For Ga3InAs4 (Amm2), the share of Ga replaced by Al is varied until the effective electron mass is 0.14 mₑ within 0.01 mₑ. Each run is an r2SCAN calculation in VASP. Calculations are available at 0, 16.7, 50, 83.3 and 100 % and at no other settings.

Starting at 50 %: 0.09 mₑ. The value is below the target. A single run says nothing about direction, so 0 % is tried as well and gives 0.03 mₑ. Wrong direction. Going to the other side, to 100 %, gives 0.31 mₑ. With the target between the values at 50 % and 100 %, the run at 83.3 % gives 0.14 mₑ. That meets the target of 0.14 mₑ: 83.3 % gives 0.14 mₑ.